For AlGaIn2O6 (Cm), we look for the biaxial strain in the (001) plane that gives a band gap of 2.09 eV within 0.01 eV. Each run is a calculation with r2SCAN in VASP 6.6.1. Only the settings -2, -1, 0, +1 and +2 % can be used in the calculations.

We begin at 0 % and obtain 2.04 eV. The result falls short of the target. With only one run, the direction is not yet known, so +2 % is tried next, giving 2.00 eV. A linear estimate from the last two runs places the target near -2.5 %. We therefore run at -2 %, the closest setting available, and obtain 2.09 eV. This agrees with the target of 2.09 eV within the tolerance, which concludes the search after three runs.

The following table records each of the preceding runs, arranged in the order in which they were made.

| strain (%) | band gap (eV) |
|---|---|
| 0 | 2.04 |
| 2 | 2.00 |
| -2 | 2.09 |